Which of 13 crystals that contain zinc had a formation energy of -0.9876 eV/atom, within 0.0900 eV/atom? To find out, we calculated the formation energy of one candidate at a time, using PBEsol in GPAW. For each candidate, the volume per atom was available from earlier calculations, and we gathered these values into the table below.

| candidate | structure | volume per atom (Å³) |
|---|---|---|
| ZnS | zinc blende | 19.238 |
| MgZn2S3 | I-4m2 | 20.282 |
| ZnCd2O3 | C2/m | 13.098 |
| ZnCu2PbTe4 | Aem2 | 28.677 |
| Zn2SiO4 | Pbam | 9.160 |
| MgHfZnSnO6 | R3 | 11.343 |
| Zn2Si2As3P | C2 | 20.674 |
| ZnAl | Cm | 15.307 |
| ZnGaAgPt | F-43m | 15.152 |
| ZnInCdCuS4 | I-4 | 21.264 |
| TiZnO3 | R-3 | 10.248 |
| ZnCdHgSe3 | Imm2 | 26.330 |
| Zn3Te2S | I4/mmm | 20.828 |

From earlier results we knew that, for crystals that contain zinc, the formation energy mostly rose with the volume per atom. So when we needed a higher formation energy, we looked at candidates with a larger volume per atom.

We started with ZnAl. Its formation energy was 0.0236 eV/atom.

Too high. We moved to a crystal with a smaller volume per atom and chose Zn2SiO4, at 9.160 Å³. Its result was -1.9341 eV/atom.

The last two results defined a straight line, which met the target at a volume per atom of about 12.132 Å³. We chose MgHfZnSnO6 (11.343 Å³) as the closest match and obtained -2.4055 eV/atom.

The result for MgHfZnSnO6 moved away from the target, against the rule of thumb. So the volume per atom was not all that mattered. We continued the search. We were below the target. Following the rule of thumb, we tried ZnGaAgPt, whose volume per atom of 15.152 Å³ is larger. The result was -0.1701 eV/atom.

A straight line through the last two results gave about 13.759 Å³ for the volume per atom we needed. The closest candidate still available was ZnCd2O3, at 13.098 Å³, and it gave -0.9032 eV/atom.

That was close enough, and we had found the crystal we were after.